In this exercise I search 12 crystals that contain gallium for a band gap of 0.8 eV, within 0.1 eV, calculating one candidate at a time with PBE+D3(BJ) in the unnamed code.

For each candidate, the mean nearest-neighbour distance is known from earlier work, and I collect the values in the following table.

| candidate | structure | mean nearest-neighbour distance (Å) |
|---|---|---|
| GaIn3S4 | Pm | 2.46 |
| ScGaN2 | P-4m2 | 2.01 |
| Ga2Ag2Se3S | P3m1 | 2.50 |
| GaInSe2 | P-6m2 | 2.56 |
| Ga2CdBi2 | Cmmm | 2.90 |
| Ga2Cu2TeSe3 | R3m | 2.42 |
| Al6Ga2Te2Se3S3 | P3m1 | 2.45 |
| Al2Ga4Tl6Se9S3 | Cm | 2.55 |
| Al2Ga2Se3S | P3m1 | 2.42 |
| Ga4Te3Se | P-3m1 | 2.54 |
| Ga3InSe4 | P2_1/m | 2.49 |
| Ga4In2SeS5 | Cm | 2.40 |

Earlier results for crystals that contain gallium show that those with a larger mean nearest-neighbour distance mostly have a smaller band gap. I use this to choose the next candidate.

1. I begin the search with ScGaN2 and obtain 1.9 eV.
2. This is too high, so I take a crystal with a larger mean nearest-neighbour distance next: Ga4In2SeS5, whose mean nearest-neighbour distance is 2.40 Å. It gives 1.0 eV.
3. I draw a straight line through the last two points and read off a mean nearest-neighbour distance of about 2.49 Å. Among those left, Ga3InSe4 (2.49 Å) is nearest, and I get 0.6 eV.
4. The last two results, joined by a straight line, point to a mean nearest-neighbour distance of about 2.44 Å. I pick Al6Ga2Te2Se3S3, the nearest remaining candidate with 2.45 Å, which gives 0.8 eV.

With this result I have found the crystal I was looking for.